# Finding the strain along [111] under uniaxial stress at which Si3As4 (P-43m) reaches a set volume per atom

This search finds the strain along [111] under uniaxial stress that gives Si3As4 (P-43m) a volume per atom of 21.223 Å³, within 0.030 Å³. Each run is an r2SCAN calculation in GPAW 26.7.0. No setting other than -4.5, -3, -1.5 and 0 % can be run.

Starting at -1.5 %, the value is 21.440 Å³. The value so far is too high. Since stretching a crystal usually gives it more volume, the next run uses -4.5 %, which gives 21.063 Å³. Drawing a straight line through the last two points puts the target near -3.2 %. At -3 %, the nearest available setting, the value is 21.242 Å³. This is within the tolerance, so the search ends.